Searching crystals of space group Cm for a wanted density

We look for a crystal with a density of 7.27 g/cm³, within 0.10 g/cm³. There are 14 crystals of space group Cm to choose from. Each candidate is calculated on its own, with r2SCAN in the unnamed code.

Each candidate has a known mean atomic mass. You find it in the following table.

| candidate | mean atomic mass (u) |
|---|---|
| AlBAs2 | 46.91 |
| Ag3Te2C3SN3 | 57.41 |
| AlGaIn2N4 | 47.80 |
| ZrTi2NbSi8 | 42.05 |
| Si2Ge4SnPb | 84.07 |
| Ga6As5P | 68.66 |
| Si4GeSn3 | 67.64 |
| AlGa3Sb3As | 84.54 |
| SiGe2Pb | 95.14 |
| Al5Ga3Sb4As4 | 70.68 |
| SiGeN2O | 28.95 |
| Co3Rh2Ir | 95.81 |
| Mg4ZnHgSe2S4 | 54.11 |
| GaIn2As2P | 80.03 |

Earlier results for crystals of space group Cm show a pattern. Those with a higher mean atomic mass mostly have a higher density. This guides our choice.

1. The first candidate is Ga6As5P. The calculation gives 5.11 g/cm³.
2. The result is too low, so we go to a higher mean atomic mass. The next candidate is AlGa3Sb3As (mean atomic mass 84.54 u). We get 5.12 g/cm³.
3. This is too low. So we pick a crystal with a higher mean atomic mass: Co3Rh2Ir, with 95.81 u. It gives 12.57 g/cm³.
4. The result is too high, so we go to a lower mean atomic mass. The next candidate is SiGe2Pb (mean atomic mass 95.14 u). We get 6.09 g/cm³.

Result of the search: none. The wanted crystal should have a mean atomic mass above 95.14 u and below 95.81 u. This follows from the search rule and the results so far. But no candidate we have not yet tried is in that range. The closest we got was 6.09 g/cm³, for SiGe2Pb.